Target: a density of 5.46 g/cm³ ± 0.01 g/cm³ for Cd2FeAgTe4 (Cm), by adjusting the biaxial strain in the (001) plane. Calculations: SevenNet-l3i5, SevenNet 0.13.0. Runs are only possible at the settings 0, +1, +2 and +3 %.

Starting at 0 %, the result is 5.54 g/cm³. The current result is too high, and stretching a crystal usually lowers its density. The search therefore moves to +2 % and obtains 5.45 g/cm³. This matches the target of 5.46 g/cm³ within tolerance. The search stops after two runs. Between the runs, exactly 5.46 g/cm³ corresponds to about +1.78 %.